Here we look for a share of P replaced by N that brings the mean nearest-neighbour distance of In2AsP (R3m) to 2.3385 Å. The tolerance is 0.0100 Å. The runs use PBEsol in the unnamed plane-wave code. Only a fixed set of settings can be run: 0, 25, 50, 75 and 100 %.

The first try is at 0 %, and it gives 2.5696 Å. The first run sat at one end of the settings, and the value was too high. There is nowhere to go but the other way. So the next run uses 25 %, which gives 2.4539 Å.

A straight line through the last two runs reaches the target at about 50 %. The nearest available setting is 50 %. It gives 2.3809 Å. From the last two runs, a linear estimate puts the target at about 65 %. We take 75 %, the closest available. It gives 2.3315 Å. This is close enough to the target of 2.3385 Å, and we stop after four runs.